Exercise: search 16 crystals that contain niobium for a formation energy of -1.413 eV/atom. The tolerance is 0.100 eV/atom. We calculate one candidate at a time with LDA in Quantum ESPRESSO.

Earlier calculations give the volume per atom of each candidate. The table below lists these values.

| candidate | structure | volume per atom (Å³) |
|---|---|---|
| NbMo3 | Fm-3m | 15.5 |
| NbW2Mo3 | C2/m | 15.5 |
| NbAu2 | I4/mmm | 16.7 |
| NbAl3 | I4/mmm | 15.3 |
| HfNbCN | R3m | 11.1 |
| Hf4NbN5 | I4/mmm | 11.0 |
| Ti5NbN6 | P-3m1 | 9.3 |
| ScNbSe4 | P-6m2 | 21.5 |
| NbN | NiAs type | 10.3 |
| NbWMo | Fmm2 | 15.8 |
| HfNbC | R3m | 14.5 |
| NbCoSn | half-Heusler | 16.6 |
| Ta2NbCN2 | Amm2 | 11.2 |
| LiNbO3 | R-3 | 10.6 |
| Nb6SiPb | Pm-3 | 17.2 |
| NbBO4 | I4_1/amd | 8.6 |

Among crystals that contain niobium, a larger volume per atom mostly goes with a higher formation energy. This is known from earlier results. It helps us choose the next candidate.

The first candidate is NbAl3. Its formation energy comes out as -0.441 eV/atom. The result exceeds the target. The next candidate should have a smaller volume per atom. We take HfNbCN, whose volume per atom is 11.1 Å³, and obtain -1.367 eV/atom. The tolerance is met. We have found the crystal after two runs.